# Locating the share of P replaced by Ge at which GaP (zinc blende) reached the desired maximum gap near the Fermi level

We sought the share of P replaced by Ge at which GaP (zinc blende) had a maximum gap near the Fermi level of 1.257 eV, within 0.040 eV, and answered the question with PBEsol in VASP. No settings other than 0, 6.25, 12.5 and 25 % could be used for the runs.

Starting at 0 %, the calculation gave 1.458 eV.

The first run used the extreme setting at one end of the available range, and its value was already too high. Only settings on one side of it could therefore bring the value down, and the next run used 6.25 %, which gave 1.264 eV. It fell within the tolerance, so the search stopped at this point.